**Finding the strain along [11-20] under uniaxial stress at which Ga2AsP (R3m) reaches a given minimum direct gap**

To find the strain along [11-20] under uniaxial stress that gives Ga2AsP (R3m) a minimum direct gap of 1.421 eV within 0.006 eV, I ran HSE06@PBE calculations in GPAW 26.7.0. These values rest on structures relaxed with PBE. The setup allows runs at 0, +0.5, +1 and +1.5 % and at no other settings.

I started at 0 %, which gives 1.509 eV. With the first run at the limit of the range giving a value that was too high, every remaining setting lies on one side of it. Next in line was +0.5 %, which gave 1.468 eV. Drawing a straight line through the last two results puts the target near +1.07 %. I ran the nearest setting, +1 %, and got 1.425 eV. That is close enough to 1.421 eV, so no further runs are needed.